## Target estimated Vickers hardness among crystals that contain boron

The search covers 10 crystals that contain boron. Estimated Vickers hardness is calculated successively with PET-OMAD-S in UPET until a value within 0.8 GPa of 3.6 GPa is found.

Table: bulk modulus per candidate, from earlier calculations.

| candidate | bulk modulus (GPa) |
|---|---|
| B2AsN (P-4m2) | 196 |
| Al2GaB5N8 (Pm) | 273 |
| Al2Ga3BN6 (P3m1) | 202 |
| B3Sb2As (P3m1) | 113 |
| AlIn4BAs6 (P3m1) | 60 |
| GaB2P3 (I-4m2) | 127 |
| InBSb2 (R3m) | 56 |
| Al3BN4 (P-43m) | 223 |
| InBP2 (P-4m2) | 100 |
| GaBAs2 (R3m) | 88 |

Among crystals that contain boron, a higher bulk modulus has mostly gone with a higher estimated Vickers hardness in earlier results, and the search uses this.

The search starts with Al2Ga3BN6, which gives 11.1 GPa. This is too high, so a crystal with a lower bulk modulus is next: GaB2P3, with 127 GPa. It gives 11.9 GPa. For GaB2P3, the deviation from the target increased despite the trend in bulk modulus. The rule of thumb does not hold in every case. Since the value is above the target, InBSb2 is chosen for its lower bulk modulus (56 GPa). Result: 3.4 GPa. The result matches 3.6 GPa, so this crystal is the one sought. The search ends after three runs.